Using Elk 10.4.9 with AM05, we calculate the minimum direct gap of one candidate at a time until one of the 11 crystals that contain nitrogen comes within 0.20 eV of 1.32 eV. Before these calculations, the structures had been relaxed with PBE, which is not the method used for the values here.

For every candidate we already know the mean atomic mass, as the following table shows.

\begin{tabular}{lrr}
\hline
candidate & structure & mean atomic mass (u) \\
\hline
YScAlN3 & P3m1 & 33.81 \\
Sc2InN3 & P-3m1 & 41.13 \\
InAlN2 & R3m & 42.45 \\
Sc5In2N7 & C2/m & 39.46 \\
AlN & NiAs type & 20.49 \\
BN & wurtzite & 12.41 \\
AlGa2N3 & P3m1 & 34.74 \\
Sc5Ga2N7 & C2/m & 33.02 \\
Sc2AlInN4 & Pmmm & 35.97 \\
YScInN3 & P3m1 & 48.45 \\
AlN & P6\_3/mmc & 20.49 \\
\hline
\end{tabular}

The search is guided by a trend seen in earlier results for crystals that contain nitrogen, where a higher mean atomic mass mostly goes with a smaller minimum direct gap.

The search starts at AlN (NiAs type), and the minimum direct gap we obtain is 4.87 eV. That is too high, so we turn to a crystal with a higher mean atomic mass: Sc2AlInN4, with 35.97 u. It gives 0.81 eV. From the last two results, a straight line suggests a mean atomic mass of roughly 34.03 u. Among the candidates still open, YScAlN3 is closest with 33.81 u. It gives 1.45 eV. This crystal meets the target of 1.32 eV within the tolerance, so it is the one we were looking for. The search took three runs.